Searching over biaxial strain in its plane for a target minimum direct gap in MoTeS (single layer)

For MoTeS (single layer), we look for the biaxial strain in its plane that gives a minimum direct gap of 1.506 eV (within 0.020 eV). Calculations with PBE+SOC in FLEUR will tell us. Keep in mind where the structures come from. They were relaxed earlier with PBE. The answer must come from the settings we can actually run. Those are -2, -1, 0, +1 and +2 %, and only those.

Our starting point is 0 %. There the value is 1.298 eV.

The result lies below the target. One run gives no direction, so we test +1 %. That gives 1.204 eV.

A linear estimate from the last two runs puts the target near -2.2 %. We take the closest setting we have, -2 %. The result is 1.502 eV.

That is within the tolerance, so the search ends.